This part asks at which biaxial strain in the (100) plane the volume per atom of SiSn3 (P-4m2) comes to 29.4 Å³, with a tolerance of 0.1 Å³. To answer this, calculations were run with GFN1-xTB in tblite. Calculations can only be carried out at the following settings: -4.5, -3, -1.5 and 0 %.

At 0 %, the first calculation gives 30.7 Å³. Because stretching a crystal usually gives it more volume, and the value at this point is too high, it makes sense to move to -3 %. This run gave 29.8 Å³. Following a straight line through the last two points, the target should be reached at about -4.3 %. At -4.5 %, the closest setting available, the result is 29.4 Å³. The result is within the tolerance, so the search is complete after three runs.